We want to find the pressure at which ScGa2InO6 (P3m1) has a band gap of 3.649 eV, allowing 0.010 eV either way. Each run is a calculation with G0W0@PBE in VASP. The structures used here were relaxed beforehand with PBEsol, another method. Runs are available at 0, 2, 4 and 6 GPa and at no other settings.

Our starting point is 0 GPa, which gives 3.349 eV. The value from the first run, made at the end of the range, is too low. The remaining settings all lie on one side, so 4 GPa comes next. It yields 3.553 eV. The straight line through our last two points crosses the target near 5.9 GPa. Running at 6 GPa, the closest setting, gives 3.648 eV. This result is close enough to the target, so the search stops after three runs.